Aim: find the share of Cl replaced by Br at which ScAlCl6 (R-3) has a density of 3.0 g/cm³, within 0.1 g/cm³. The runs use PBE in VASP 6.6.1. Only 0, 33.3, 66.7, 83.3 and 100 % are on offer as run settings.

First run at 66.7 %: 3.6 g/cm³. Too high so far. A second run at 33.3 % is needed to see which way to move. Result: 3.1 g/cm³. Inside the tolerance, so no further runs are needed. Two runs in all.